To find the biaxial strain in the (001) plane at which Na3LiNb4O12 (C2) attains a mean nearest-neighbour distance of 1.978 Å, within 0.001 Å, we performed a series of r2SCAN calculations with the unnamed code. Since runs are possible only at -1.5, -0.75, 0, +0.75 and +1.5 %, the answer is restricted to these values.

At -0.75 %, the initial run gives 1.970 Å. It is known that stretching a crystal usually moves its atoms apart. As the current result was too low, this pointed to +0.75 % as the next setting, and the run there gave 1.976 Å.

The straight line defined by the last two results crosses the target at approximately +1.25 %, so the next run was made at +1.5 %, the nearest available setting. It yields 1.978 Å. This is close enough to the target of 1.978 Å to fall within the tolerance, which ended the search.